Setting pressure to obtain a target lattice parameter a for B2PN (Cmm2)

Runs with PBE+D3(BJ) in VASP were made to find the pressure at which B2PN (Cmm2) had a lattice parameter a of 2.818 Å, within 0.001 Å. The workflow allowed runs at 0, 1.5, 3, 4.5 and 6 GPa and at no other settings.

Starting at 0 GPa, the calculated value was 2.824 Å.

The current value was too high, and pressure usually shortens the lattice parameters. Accordingly, 3 GPa was chosen as the next setting. Its run gave 2.812 Å.

A straight line through the last two runs reached the target at about 1.5 GPa. The nearest setting available was 1.5 GPa, which gave 2.818 Å.

The result lay close enough to the target of 2.818 Å, so the search stopped here.